The search is for one of 15 crystals that contain phosphorus with an effective electron mass of 0.46 mₑ, give or take 0.02 mₑ. Each candidate is calculated in turn with PBEsol in VASP. We can start from earlier results, which give the following values of band gap for the candidates.

| candidate | structure | band gap (eV) |
|---|---|---|
| Ca3AsPO8 | R3m | 4.4 |
| MgP2O6 | P4_2/mnm | 2.6 |
| Al7AsP6 | R3m | 1.1 |
| Ga6PN5 | P31m | 1.3 |
| Li6PIO5 | F-43m | 5.2 |
| Al2B2PN3 | Pm | 1.1 |
| Al2Ga3InAs5P | Cm | 0.6 |
| Al5GaAsPN4 | P3 | 0.5 |
| B5Sb2AsP2 | R3m | 0.3 |
| MgSnAsP | I2_12_12_1 | 0.9 |
| CaCdSn2P4 | I-4 | 0.8 |
| Ga5InAs4P2 | Pm | 0.5 |
| Al2GaSbP2 | I-4m2 | 0.9 |
| CaIn2P2 | P6_3/mmc | 0.5 |
| Li4Zn4As3P | P-43m | 0.9 |

Earlier results for crystals that contain phosphorus offer a useful guide: those with a larger band gap mostly have a larger effective electron mass as well.

We start with Ga6PN5, which comes out at 0.15 mₑ. The result is below the target, so we turn to a crystal with a larger band gap, namely Ca3AsPO8 (4.4 eV), which gives 0.50 mₑ. That is too high, so the next pick has a smaller band gap: MgP2O6, at 2.6 eV. It gives 0.47 mₑ. So this is the crystal we set out to find, and it took three runs to get there.